Finding the biaxial strain in the (0001) plane at which Ta5N6 (P6_3/mcm) reaches the wanted mean nearest-neighbour distance

At which biaxial strain in the (0001) plane does the mean nearest-neighbour distance of Ta5N6 (P6_3/mcm) come to 2.143 Å, within 0.001 Å? We answer this with PET-MAD-S 1.6 calculations in UPET. Runs are possible only at -2, -1, 0, +1 and +2 %.

At 0 %, the first run gives 2.148 Å. So far the result is too high, and stretching a crystal usually moves its atoms apart. The search therefore moves to -2 %, giving 2.138 Å.

By a straight line through the last two points, the target lies near -1.0 %. At -1 %, the closest available, the result is 2.143 Å. That lies within tolerance of the target of 2.143 Å. The search ends after three runs.